### Search among crystals of space group P-6m2 for a wanted maximum zone-centre phonon frequency without LO shift

Aim: among 14 crystals of space group P-6m2, find one with a maximum zone-centre phonon frequency without LO shift of 1391.72 cm⁻¹, within 40.00 cm⁻¹. Candidates are calculated one by one with LDA in CP2K. Candidates and their mean nearest-neighbour distance from prior calculations:

| candidate | mean nearest-neighbour distance (Å) |
|---|---|
| GaInSe2 | 2.5237 |
| AgSn4 | 3.1122 |
| CaScSiH | 2.3251 |
| GaInS2 | 2.4131 |
| GaInTe2 | 2.6583 |
| Y2ScAlO6 | 1.9872 |
| Ga2TeSe | 2.4800 |
| GaSe | 2.4279 |
| TiMoS4 | 2.3895 |
| AlBAsN | 1.8599 |
| B2PN | 1.6684 |
| ZrMoN2 | 2.1703 |
| Y2GaInSe6 | 2.6266 |
| LaSb2As3 | 2.8985 |

Among crystals of space group P-6m2, those with a larger mean nearest-neighbour distance have mostly had a lower maximum zone-centre phonon frequency without LO shift in earlier results. The choice follows this trend.

1. First run on GaInSe2: 298.22 cm⁻¹.
2. Being below the target, this result points to a crystal with a smaller mean nearest-neighbour distance. AlBAsN, whose mean nearest-neighbour distance is 1.8599 Å, gives 963.98 cm⁻¹.
3. A smaller mean nearest-neighbour distance should raise the result. Candidate B2PN (1.6684 Å) gives 1372.47 cm⁻¹.

This crystal is the one sought. Search complete.